For AlGaO3 (R-3), runs with WC in GPAW 26.7.0 search for the thickness of a film with (0001) faces that brings the electron affinity to 3.12 eV, within 0.01 eV. Before the calculations, each structure was relaxed with PBE. Sampling is restricted to 4.5, 8.9, 13.4 and 17.9 Å, with nothing in between.

Starting at 13.4 Å yields 3.07 eV. Since the value is too low and a single run cannot tell the direction, 4.5 Å is tried next, giving 3.21 eV. The target lies between the results at 4.5 Å and 13.4 Å, so 8.9 Å is next. It gives 3.11 eV. The target of 3.12 eV is met within the tolerance, and the search is complete after three runs.